Looking through crystals of space group P3m1 for a set value of maximum zone-centre phonon frequency without LO shift

Runs with PET-OMAD-S in UPET are made on 16 crystals of space group P3m1, one candidate at a time, to find one with a maximum zone-centre phonon frequency without LO shift of 984.94 cm⁻¹ to within 30.00 cm⁻¹.

Each candidate's mean atomic mass is already on hand and is given in the table below.

```
candidate,mean atomic mass (u)
Zn2Hg2SeS3,88
SrAlSnH,59
InCuAu2Sb,139
ZnCd2S3,64
Al2GaSbAs2,66
Hf2VCN2,75
ZnCdSnTe3,113
HgSiAsN,79
HfSi3C4,39
TaGe2Sn,111
ScAl2Ga3N6,33
Zn2Hg2Sb2BrCl,111
HfSi3Ge2C2,54
In2B4Sb5N,75
NbVC,52
Ga3AlN4,37
```

As a guide: in earlier results for crystals of space group P3m1, a higher mean atomic mass usually came with a lower maximum zone-centre phonon frequency without LO shift. A first run on HgSiAsN returns a maximum zone-centre phonon frequency without LO shift of 911.96 cm⁻¹. As the result is below the target, the next candidate should have a lower mean atomic mass. In2B4Sb5N, at 75 u, comes out at 995.97 cm⁻¹. That is the one. Two runs in all.